**Matching a target maximum zone-centre phonon frequency without LO shift within a set of crystals that contain tin**

We want to find, among 13 crystals that contain tin, one whose maximum zone-centre phonon frequency without LO shift is 99 cm⁻¹ to within 20 cm⁻¹. Each candidate is calculated in turn with MACE-MPA-0 in MACE 0.3.16.

The table below collects the volume per atom for every candidate, taken from earlier calculations.

| candidate | volume per atom (Å³) |
|---|---|
| Cu2Ag3PdSn2 (R3m) | 17.3 |
| Ti2NiPtSn2 (R3m) | 18.9 |
| Zr2AuRhSn2 (R3m) | 22.3 |
| SnSiO4 (P6_3) | 19.8 |
| Si2GeSnSe8 (P3) | 39.4 |
| Mg4GeSnO8 (P3m1) | 12.0 |
| GeSn9 (R3m) | 34.5 |
| SiSn3O8 (P2) | 11.1 |
| AuSn2PO6 (Pmm2) | 13.5 |
| Pd3Sn (Cu3Au type) | 16.7 |
| Ti3Fe3Sn2 (P-6m2) | 16.2 |
| Ba2Sn3 (Immm) | 36.1 |
| Mg3Sn2O5 (Immm) | 13.7 |

The choice is guided by a pattern seen in earlier results for crystals that contain tin: a larger volume per atom mostly comes with a lower maximum zone-centre phonon frequency without LO shift.

The search begins with Zr2AuRhSn2, at 189 cm⁻¹.

That is too high, so a crystal with a larger volume per atom is next: Ba2Sn3, whose volume per atom is 36.1 Å³. It gives 112 cm⁻¹.

That meets the target: Ba2Sn3 gives 112 cm⁻¹, after two runs in total.